Selecting from crystals of space group R3m by longitudinal speed of sound

Which of 12 crystals of space group R3m has a longitudinal speed of sound of 7.078 km/s, within 0.200 km/s? The longitudinal speed of sound is calculated with MACE-MPA-0 in MACE, one candidate at a time. Listed below is the mean nearest-neighbour distance for each candidate, taken from earlier calculations.

| candidate | mean nearest-neighbour distance (Å) |
|---|---|
| AlCuTe2 | 2.5958 |
| ScTlTeSe | 2.9508 |
| Al2In3P5 | 2.4712 |
| HfWGeC | 2.3067 |
| GeSb7 | 2.8611 |
| Si5Ge3Sn2 | 2.4523 |
| Li4ZnRh2Pb | 2.5975 |
| YSc2In2N5 | 2.3156 |
| YVNi2Sn2 | 2.5259 |
| Mg2Pb3SeS4 | 2.8165 |
| MgGeN2 | 1.8984 |
| NaCu3SO | 1.9487 |

Earlier results for crystals of space group R3m show that those with a larger mean nearest-neighbour distance mostly have a lower longitudinal speed of sound. This guides the choice.

A first calculation, for GeSb7, returns 2.834 km/s.

That is too low, so a crystal with a smaller mean nearest-neighbour distance is next: MgGeN2, whose mean nearest-neighbour distance is 1.8984 Å. It gives 7.093 km/s.

That matches the target of 7.078 km/s, so this is the crystal the search was looking for. Total: two runs.